Target: an ionisation energy of 4.749 eV, within 0.100 eV. The candidates are 13 films with (001) faces. We run PBEsol calculations in VASP, one crystal after another. Earlier calculations give the band gap of each candidate. The table below lists them.

| candidate | crystal structure | film | band gap (eV) |
|---|---|---|---|
| ZnP2(001) | P4_12_12 | 9.2 Å | 1.373 |
| SrO(001) | rock salt | 12.8 Å | 2.568 |
| Si(001) | diamond | 21.8 Å, H-capped | 0.680 |
| ZrHfO4(001) | P2/c | 5.3 Å | 3.763 |
| Ti3S2O4(001) | – | 7 Å, S at the surface | 1.067 |
| Cd2P3I(001) | C2/c | 3.7 Å | 1.225 |
| SiO2(001) | P4_12_12 | 10.6 Å | 3.688 |
| AgCl(001) | rock salt | 13.6 Å | 0.820 |
| GeO2(001) | Pbcn | 7.2 Å | 2.044 |
| NbInO4(001) | P2/c | 5.1 Å | 2.584 |
| NaAsF6(001) | Fm-3m | 12.1 Å | 5.066 |
| LiInSi2O6(001) | C2/c | 5.1 Å | 1.319 |
| PtP2(001) | Pa-3 | 5.7 Å | 0.503 |

For films with (001) faces, earlier results link band gap and ionisation energy. A larger band gap usually means a higher ionisation energy. The choice follows that link.

First up is ZrHfO4(001), with an ionisation energy of 5.927 eV.

Since the value is too high, we look for a smaller band gap. NbInO4(001) has 2.584 eV. It gives 6.952 eV.

The result for NbInO4(001) does not follow the trend. The band gap is not the only thing that counts. Since the value is too high, we look for a smaller band gap. Si(001) has 0.680 eV. It gives 4.761 eV.

The result is close enough to the target. So this crystal is the one we wanted.